This section follows a search through 12 crystals that contain cobalt for a mean nearest-neighbour distance of 2.388 Å, with a tolerance of 0.030 Å, where each candidate was calculated in turn with MACE-MPA-0 in MACE. Each candidate's mean atomic mass, available before the search, appears in the table below.

```
candidate      structure  mean atomic mass (u)
Co3Cu3Sb2          P-4m2                    76
Co6NiPt             Pmm2                    76
Zr2Co3Os            R-3m                    92
CoH2SeO5            C2/c                    24
Al6CoNi            P-6m2                    35
Al8Co3NiCu3Pt       Pmm2                    52
Fe2Co2NiPd        P4/mmm                    66
InCo4Bi            P-6m2                    93
CoNi2TeO6             R3                    40
CoNi2Sn            F-43m                    74
ScCo2Si2          I4/mmm                    44
CoNiPdSi6           P3m1                    44
```

Since earlier results for crystals that contain cobalt mostly pair a higher mean atomic mass with a larger mean nearest-neighbour distance, candidates were chosen with this in mind.

The search begins with CoNi2Sn, which gives a mean nearest-neighbour distance of 2.563 Å. Since the result lies above the target, the next candidate has a lower mean atomic mass. It is Al8Co3NiCu3Pt, at 52 u, and it gives 2.500 Å. The value is too high, which points to a crystal with a lower mean atomic mass, and ScCo2Si2, whose mean atomic mass is 44 u, yields 2.379 Å. The value is close enough to 2.388 Å to identify this crystal as the one sought, after three runs.